### Searching crystals with the zinc-blende structure for a chosen band gap

The task is to find, among 11 crystals with the zinc-blende structure, one with a band gap of 2.4 eV, give or take 0.1 eV. Each candidate is calculated in turn with HSE06 in VASP 6.6.1. The crystal structures were relaxed beforehand with r2SCAN. The following table lists the known mean atomic mass of each candidate:

| candidate | mean atomic mass (u) |
|---|---|
| BeO | 13 |
| TaGe | 127 |
| AlAs | 51 |
| CuCl | 49 |
| PdO | 61 |
| SnC | 65 |
| TiN | 31 |
| HgSe | 140 |
| SnTe | 123 |
| GeSn | 96 |
| CuBr | 72 |

Among crystals with the zinc-blende structure, a higher mean atomic mass usually goes with a smaller band gap. The search uses this as a guide.

The first candidate is PdO. Its band gap comes out at 0.0 eV.

That is too low, so the next candidate should have a lower mean atomic mass. The choice is BeO, whose mean atomic mass is 13 u. It gives 8.7 eV.

A straight line through the last two results puts the target at a mean atomic mass of about 48 u. Of the candidates left, CuCl comes nearest, at 49 u. It gives 2.4 eV.

The result falls within the tolerance. This is the crystal the search set out to find.